Which of 12 films that contain phosphorus gives an electron affinity of 4.227 eV? We accept results within 0.040 eV. Calculations use PBE in CP2K, one candidate at a time. Structure relaxation was done separately, with LDA. The table below shows the band gap for each candidate. These values come from earlier calculations.

\begin{tabular}{lrrr}
\hline
candidate & crystal structure & film & band gap (eV) \\
\hline
Ga2In2As3P(11-20) & R3m & 10.2 Å & 0.806 \\
Al5SbAs3P(11-20) & R3m & 8.1 Å & 0.924 \\
RuP4(001) & P-1 & 18.5 Å & 0.429 \\
Al2AsP(11-20) & P3m1 & 3.9 Å & 2.139 \\
Ga2AsP(11-20) & R3m & 3.9 Å & 1.688 \\
In2SbP(110) & – & 9 Å, P at the surface & 0.577 \\
Ga3AsP2(11-20) & P3m1 & 5.8 Å & 0.264 \\
GaAlP2(11-20) & P3m1 & 7.6 Å & 1.838 \\
Ga3SbP2(11-20) & P3m1 & 7.9 Å & 0.870 \\
Ga5AsP2N2(11-20) & R3m & 5.4 Å & 0.747 \\
Ga3SbAsP(11-20) & P3m1 & 4.0 Å & 1.530 \\
Al2Ga3As2P3(11-20) & R3m & 7.8 Å & 1.166 \\
\hline
\end{tabular}

We pick candidates using earlier results for films that contain phosphorus. In that group, a larger band gap mostly means a smaller electron affinity. We start with Al2AsP(11-20). The result is 3.861 eV. The result is below the target. The next candidate should have a smaller band gap. We take Ga3SbAsP(11-20), whose band gap is 1.530 eV, and get 3.550 eV. Ga3SbAsP(11-20) went the wrong way. The band gap alone does not decide the outcome. Since the value is too low, we look for a smaller band gap. In2SbP(110) has 0.577 eV. It gives 4.285 eV. A straight line through the last two results puts the target at a band gap of about 0.652 eV. Of the remaining candidates, Ga5AsP2N2(11-20) comes nearest (0.747 eV). It gives 4.406 eV. The result for Ga5AsP2N2(11-20) moved away from the target, against the rule of thumb. So the band gap is not all that matters. Since the value is too high, we look for a larger band gap. Al5SbAs3P(11-20) has 0.924 eV. It gives 4.304 eV. A straight line through the last two points hits the target near a band gap of 1.058 eV. The best remaining match is Al2Ga3As2P3(11-20), at 1.166 eV. Its result is 4.249 eV. This crystal matches the target within the tolerance. The search is done.